Calculations with PET-OMat-S in UPET determine the estimated Vickers hardness of 14 crystals that contain indium, one at a time, until one comes to 6.29 GPa, within 0.10 GPa. Below is the mean nearest-neighbour distance of each candidate, taken from earlier calculations.

| candidate | structure | mean nearest-neighbour distance (Å) |
|---|---|---|
| Al5InP6 | Cm | 2.391 |
| In7As6P | R3 | 2.647 |
| InBAsP | Pmm2 | 2.201 |
| Ga3InP4 | P-43m | 2.420 |
| AlGaIn8As8P2 | Pm | 2.590 |
| GaIn3Sb2AsP | Pm | 2.600 |
| In2AsP | I-42d | 2.610 |
| Al2Ga3InAs5P | Cm | 2.467 |
| In5Sb4P | R3m | 2.782 |
| Ga4In2As3P3 | P1 | 2.448 |
| AlIn5P2N4 | Cm | 2.172 |
| AlInBAs3 | Cm | 2.268 |
| Al2GaIn3As3P3 | P31m | 2.503 |
| Ga2In4Sb3As3 | Pmn2_1 | 2.650 |

Among crystals that contain indium, a larger mean nearest-neighbour distance has mostly gone with a lower estimated Vickers hardness in earlier results. The search uses this to pick the next candidate.

1. The search starts with GaIn3Sb2AsP, which gives 3.87 GPa.
2. The target lies above this value, so AlInBAs3, at a smaller mean nearest-neighbour distance of 2.268 Å, is calculated next: 6.31 GPa.

The search ends with this crystal, which meets the target of 6.29 GPa after two runs.